The task is to find which of 13 crystals of three elements has an effective electron mass of 0.466 mₑ, to within 0.030 mₑ. The effective electron mass is calculated for one candidate at a time with LAK in VASP 6.6.1.

Earlier calculations give the following values of band gap for the candidates.

```
candidate,band gap (eV)
TiSiC2 (P6_3mc),1.6
Li4IBr3 (Pm-3m),5.8
ZnSiN2 (P3m1),1.4
In5AsP4 (I-4m2),1.1
In3As2P (I-4m2),0.6
WPbO4 (I4_1/a),3.8
LiBrO3 (R3m),4.2
SnSiO4 (I-4),3.9
Al2SbAs (P-4m2),1.3
CsLuSe2 (R-3m),2.4
KHF2 (I4/mcm),7.8
Cs3AuGe4 (Pmmn),1.1
Si3SnC4 (P-43m),2.4
```

Earlier results for crystals of three elements show that those with a larger band gap mostly have a larger effective electron mass. This guides the choice of candidates.

We began with In5AsP4, which gives 0.078 mₑ.

The value falls short of the target. We therefore moved to SnSiO4, whose band gap is larger at 3.9 eV, and obtained 0.537 mₑ.

The last two results, joined by a straight line, point to a band gap of about 3.5 eV. WPbO4, with 3.8 eV, is the closest remaining candidate and gives 1.041 mₑ.

The result for WPbO4 does not follow the trend with band gap, so the band gap is clearly not all that counts. Since the value is too high, the search moves to a smaller band gap and takes ZnSiN2 (1.4 eV), which yields 0.273 mₑ.

Next comes CsLuSe2, chosen for its larger band gap of 2.4 eV because the last result was too low, and it yields 0.453 mₑ.

This crystal meets the requirement, and no further candidates need checking.